Task: find the pressure at which the density of CoSi2 (fluorite) reaches 5.02 g/cm³, within 0.01 g/cm³. Calculations use PBE in CP2K 2026.2. The run grid is fixed at 0, 1.5, 3 and 4.5 GPa. Points between these settings cannot be run.

Start at 0 GPa. Result: 4.98 g/cm³. Current result: too low. From physics, pressure raises the density. So the search moves to 3 GPa. Result: 5.06 g/cm³. The last two points, joined by a straight line, hit the target near 1.5 GPa. Next run: 1.5 GPa. Result: 5.02 g/cm³. This falls within the tolerance, and the search is done.